**The minimum optical phonon frequency of TaTeS (single layer) as a function of biaxial strain in its plane**

For TaTeS (single layer), we seek the biaxial strain in its plane at which the minimum optical phonon frequency comes to 94.17 cm⁻¹ within 1.00 cm⁻¹, using PBE calculations in CP2K 2026.2. Calculations are available only at 0, +1, +2 and +4 %, so the answer must be chosen from these settings.

Starting at 0 % gives 113.39 cm⁻¹. A value above the target at the extreme first setting leaves only the settings on one side. Of these, +2 % comes next and yields 105.87 cm⁻¹.

From a linear estimate based on the last two runs, the target should lie near +5.1 %. The run at +4 %, the nearest available setting, gives 94.02 cm⁻¹. This agrees with the target of 94.17 cm⁻¹ within the tolerance, so the search ends after three runs.